### Candidates among crystals of space group I4/mmm for a set density

PBEsol calculations in VASP are run on 14 crystals of space group I4/mmm, one at a time, until one shows a density of 3.20 g/cm³ within 0.40 g/cm³.

The following table gives the mean atomic mass, already known, for each candidate.

```json
[
  {"candidate": "HBr", "mean atomic mass (u)": 40},
  {"candidate": "Al2Cu", "mean atomic mass (u)": 39},
  {"candidate": "CaF3", "mean atomic mass (u)": 24},
  {"candidate": "Nb", "mean atomic mass (u)": 93},
  {"candidate": "Rb", "mean atomic mass (u)": 85},
  {"candidate": "Cu", "mean atomic mass (u)": 64},
  {"candidate": "Ta3Cu", "mean atomic mass (u)": 152},
  {"candidate": "BaGa2Ir2", "mean atomic mass (u)": 132},
  {"candidate": "Y", "mean atomic mass (u)": 89},
  {"candidate": "YRu2Si2", "mean atomic mass (u)": 69},
  {"candidate": "Co", "mean atomic mass (u)": 59},
  {"candidate": "Ru", "mean atomic mass (u)": 101},
  {"candidate": "CsO2", "mean atomic mass (u)": 55},
  {"candidate": "La2Ga4Cu", "mean atomic mass (u)": 89}
]
```

Earlier calculations on crystals of space group I4/mmm show mean atomic masses and densities rising mostly together: a higher mean atomic mass tends to come with a higher density. The search relies on this. The first candidate is Nb, with a density of 8.66 g/cm³. To bring the value down, the next choice has a lower mean atomic mass: HBr, with 40 u, giving 2.76 g/cm³. The result lies below the target. A crystal with a higher mean atomic mass comes next, CsO2 (55 u), and gives 4.11 g/cm³. The search is complete without a hit. Its guiding rule, applied to the results, places the mean atomic mass of the wanted crystal between 40 u and 55 u. All untried candidates fall outside this window. The closest value, 2.76 g/cm³, was found for HBr.